Among 11 crystals of space group Imm2, I searched for one with an effective electron mass within 0.010 mₑ of 0.134 mₑ, calculating the candidates one at a time with PBEsol in SIESTA. The crystal structures come from an earlier relaxation with r2SCAN.

The following table shows, for every candidate, the band gap known from earlier calculations.

<table>
<tr><th>candidate</th><th>band gap (eV)</th></tr>
<tr><td>MgZn4O5</td><td>1.16</td></tr>
<tr><td>Mg2Zn3O5</td><td>1.49</td></tr>
<tr><td>ZnSiO3</td><td>2.65</td></tr>
<tr><td>MgSiO3</td><td>4.55</td></tr>
<tr><td>B5Sb3As2</td><td>0.70</td></tr>
<tr><td>ZrHfPb2O6</td><td>2.58</td></tr>
<tr><td>Zr2Pb4Sb2O13</td><td>1.46</td></tr>
<tr><td>Ga5As3P2</td><td>1.02</td></tr>
<tr><td>Hf3Si3N8</td><td>1.43</td></tr>
<tr><td>Zn5TeSeS3</td><td>1.20</td></tr>
<tr><td>ZnCd2S3</td><td>1.36</td></tr>
</table>

I relied on a trend seen in earlier results for crystals of space group Imm2: where the band gap is larger, the effective electron mass is mostly larger as well.

The first candidate is MgSiO3, and its effective electron mass comes out as 0.370 mₑ. Too high, so I looked for a smaller band gap and took ZnSiO3 (2.65 eV). The result is 0.327 mₑ. Since the result is too high, the next candidate has a smaller band gap. I chose Zn5TeSeS3 (1.20 eV), which gives 0.128 mₑ. I therefore take this crystal as the answer to the search, after three runs in total.